### InP (zinc blende): density against share of P replaced by N

Target: a density of 5.969 g/cm³ for InP (zinc blende), within 0.100 g/cm³. The share of P replaced by N is varied in PBE runs with Quantum ESPRESSO 7.5. Calculations can be done at 0, 25, 50, 75 and 100 % and at no other settings.

First run at 100 %: 6.680 g/cm³.

Because the first run already sits at the end of the available range and its result is too high, the search continues on the one remaining side with 75 %, which yields 6.035 g/cm³.

The target, 5.969 g/cm³, is reached within tolerance, so the search ends here after two runs.